Among 8 crystals of four elements, one with a Debye temperature of 150.1 K within 10.0 K is sought. The calculations use AM05 in VASP 6.6.1, one candidate at a time.

The table gives the known mean atomic mass of every candidate.

```
candidate           mean atomic mass (u)
Mg2AlCuSe4 (I-42m)                  56.9
Ca3Ag3AsP2 (P-62m)                  64.5
Ba2TiSnO6 (Fm-3m)                   53.7
GaInCu2O4 (P-3m1)                   47.0
Cs2YAgI6 (Fm-3m)                   122.4
Sr2TiPbO6 (P4/mmm)                  52.6
Cd2PbSe2S (P-3m1)                  103.7
ScGaCu2O4 (P-3m1)                   38.2
```

For crystals of four elements, earlier results indicate that Debye temperature mostly falls where mean atomic mass is higher. The search uses this to pick candidates.

A first calculation on Ba2TiSnO6 yields 541.7 K. Since the result is too high, Cs2YAgI6 is chosen next for its higher mean atomic mass of 122.4 u, and it gives 110.1 K. Since the result is too low, Cd2PbSe2S is chosen next for its lower mean atomic mass of 103.7 u, and it gives 223.7 K. With three runs completed, the search comes to an end without finding the wanted crystal. Both the results and the rule behind the search point to a mean atomic mass between 103.7 u and 122.4 u. Among the candidates not yet computed, none has a value in that interval. The best result remains Cs2YAgI6's, with 110.1 K.